The aim here is to find the biaxial strain in the (0001) plane at which the density of CoNi5O6 (P-3m1) reaches 6.961 g/cm³, to within 0.009 g/cm³. This was done with calculations using PBEsol in VASP 6.6.1. In practice, runs were possible at the following settings and no others: -1.2, 0, +1.2 and +2.4 %.

I started at 0 %, which gives 7.073 g/cm³. It is known that stretching a crystal usually lowers its density. As the result up to this point was too high, this pointed towards +2.4 %, which gave 6.956 g/cm³. This is close enough to 6.961 g/cm³ to meet the tolerance, and so the search ended.